## Selecting from films with (110) faces by ionisation energy

Using SIESTA with PBE, we screen 10 films with (110) faces one by one for an ionisation energy of 5.701 eV within 0.100 eV.

From earlier calculations, the candidates have the following band gaps:

```
candidate         crystal structure                     film  band gap (eV)
LaTaN2F2(110)                Cmc2_1                    3.7 Å           2.65
Sn4PbTe4Se(110)                I4mm                    6.4 Å           0.60
Si(110)                     diamond          7.7 Å, H-capped           1.27
InBi(110)               zinc blende                    4.8 Å           0.83
ZrSiO4(110)                I4_1/amd                    7.1 Å           3.98
Na2Se(110)             antifluorite                    9.7 Å           2.11
LaYSc2In2N6(110)                  –  10 Å, La at the surface           0.50
NaBr(110)                 rock salt                    4.3 Å           4.22
HfSnO4(110)                    C2/m                   11.3 Å           2.05
ZnBeO2(110)                   I-42d                    7.6 Å           2.75
```

Earlier results show that films with (110) faces with a larger band gap mostly have a higher ionisation energy. The selection follows this trend.

The first candidate, Na2Se(110), gives 4.351 eV. This is too low, so a crystal with a larger band gap follows: ZrSiO4(110) (3.98 eV), giving 7.661 eV. A straight line through the last two results puts the target at a band gap of about 2.87 eV. Of the remaining candidates, ZnBeO2(110) (2.75 eV) comes nearest and gives 6.137 eV. The linear estimate is a band gap of about 2.40 eV. LaTaN2F2(110), whose band gap is 2.65 eV, comes nearest and gives 5.224 eV. The search ends without a match. The results so far and the guiding rule place the wanted band gap between 2.65 eV and 2.75 eV, but no untried candidate falls in this interval. The closest result is that of ZnBeO2(110), at 6.137 eV.